Which of these 9 crystals that contain oxygen reaches a density of 7.8 g/cm³ within 0.2 g/cm³? Running them in turn with r2SCAN in VASP.

Candidates and their mean atomic mass, known in advance:

| candidate | mean atomic mass (u) |
|---|---|
| TaSnPb2O6 (P4/mmm) | 81.01 |
| Sr4ZrTi3O12 (Pmmm) | 38.86 |
| V2O5 (Pmmn) | 25.98 |
| SnO2 (P6_422) | 50.24 |
| WSeO6 (R-3) | 44.85 |
| ZrSnPb2O6 (Pmm2) | 72.03 |
| KLaNb2O6 (P4/mmm) | 45.98 |
| CsClO4 (F-43m) | 38.73 |
| BaCaScTaO6 (F-43m) | 49.93 |

Earlier results on crystals that contain oxygen: mean atomic mass and density mostly rise together. A higher mean atomic mass usually means a higher density. This guides which candidate to try.

First calculation, TaSnPb2O6: 9.7 g/cm³. Too high. Next comes ZrSnPb2O6, whose mean atomic mass is lower at 72.03 u. Its result is 8.4 g/cm³. The value is too high. With a lower mean atomic mass of 50.24 u, SnO2 is next and gives 3.7 g/cm³. End of search. Going by the results and the rule used, the mean atomic mass we want is between 50.24 u and 72.03 u. No candidate left to try is in that window. Nearest so far: ZrSnPb2O6 (8.4 g/cm³).